We want the biaxial strain in the (0001) plane that brings the density of Ta8NiC4S8 (R-3m) to 9.34 g/cm³, allowing 0.01 g/cm³ either way. Calculations with PET-OMat-S in UPET 0.3.1 settle this. The settings we can compute are limited to -0.5, 0, +0.5 and +1 %.

The starting point is 0 %, with a result of 9.38 g/cm³. The value so far is too high. Since stretching a crystal usually lowers its density, the next setting to try is +0.5 %, which gave 9.32 g/cm³. Neither 0 % nor +0.5 % gets within the tolerance of the target, although 9.34 g/cm³ sits between their results and the two settings are neighbours. The closer result belongs to +0.5 %, at 9.32 g/cm³. Drawing a straight line between the two results, the target would be reached at about +0.33 %.